### The biaxial strain in its plane at which GeSn2Se6 (single layer) reaches a target electron affinity

The question is which biaxial strain in its plane gives GeSn2Se6 (single layer) an electron affinity of 5.45 eV, within 0.01 eV. It is answered by calculations with PBEsol+D3(BJ), carried out in VASP. Calculations are available only at the following settings: -1, -0.5, 0, +0.5 and +1 %.

Starting at 0 %, the result is 5.39 eV. This is too low, and one run does not show which way to move, so a second run is made at -1 %. It gives 5.33 eV. A linear estimate from the last two runs puts the target at about +1.00 %. The closest setting available is +1 %, and it gives 5.45 eV. The result agrees with the target of 5.45 eV within the tolerance, so the search stops here.

The table below lists every run described above, in the order in which it was carried out.

\begin{tabular}{lr}
\hline
strain (\%) & electron affinity (eV) \\
\hline
0 & 5.39 \\
-1 & 5.33 \\
1 & 5.45 \\
\hline
\end{tabular}